Which of 11 crystals that contain lutetium reaches a band gap of 2.72 eV, within 0.10 eV? To answer this, the band gap is calculated with PBE in FLEUR, one candidate after another. Before these calculations were carried out, the crystal structures had been relaxed with a different method, PBEsol. The search can draw on the mean atomic mass, known for every candidate and set out in the table below.

| candidate | structure | mean atomic mass (u) |
|---|---|---|
| LuBi2IO4 | P4/mmm | 98.0 |
| LuGa3O6 | Cm | 48.0 |
| LuYO3 | I4/mcm | 62.4 |
| LuAg2 | I4/mmm | 130.2 |
| LuBi2BrO4 | P4/mmm | 92.1 |
| LuGaAsP | Pmm2 | 87.6 |
| Lu2ScAlO6 | P4/mmm | 51.8 |
| DyLuFe4 | F-43m | 93.5 |
| LuNbS4 | I-4m2 | 66.0 |
| LuBi2ClO4 | P4/mmm | 86.5 |
| LuMgScO4 | I4mm | 44.0 |

For crystals that contain lutetium, earlier results indicate that a higher mean atomic mass mostly comes with a smaller band gap. This relation is used to direct the search.

The first candidate is LuGa3O6, and its band gap is calculated to be 2.36 eV.

The result lies below the target, so the next candidate should have a lower mean atomic mass. This is LuMgScO4, whose mean atomic mass is 44.0 u, and it yields 2.70 eV.

With this result, the crystal in question is identified as the one that was sought, after two runs in total.